# Identifying a crystal of specified effective electron mass among crystals that contain zirconium

Which of 8 crystals that contain zirconium has an effective electron mass of 0.896 mₑ, to within 0.030 mₑ? To answer this, candidates are calculated one after another with revPBE in GPAW. All structures were first relaxed using PBE, and the present calculations were performed on these relaxed structures. Earlier calculations provide the band gap for every candidate, as given in the following table.

| candidate | band gap (eV) |
|---|---|
| Ba4ZrHf2TiO12 (I4mm) | 2.68 |
| ZrHf2SnO8 (I-42m) | 3.57 |
| Zr3HfS8 (P-4m2) | 0.84 |
| Sr2ZrPbO6 (P4/mmm) | 0.69 |
| Zr3Si3N8 (R3) | 2.47 |
| ZrTiGe2O6 (I4mm) | 1.77 |
| Zr3HfS8 (I-42m) | 0.92 |
| Zr2Rh2BiSb (R3m) | 1.06 |

In earlier results for crystals that contain zirconium, the crystals with a larger band gap mostly also have a larger effective electron mass. The search makes use of this.

The search begins with Zr3HfS8 (P-4m2), which gives 0.197 mₑ.

Since the result is too low, the search moves to a larger band gap. The candidate Ba4ZrHf2TiO12, whose band gap is 2.68 eV, gives 0.769 mₑ.

The value is below the target. A larger band gap is therefore sought, and ZrHf2SnO8 (3.57 eV) is calculated next, giving 0.910 mₑ.

It is thus the crystal that was sought, and the search ends here.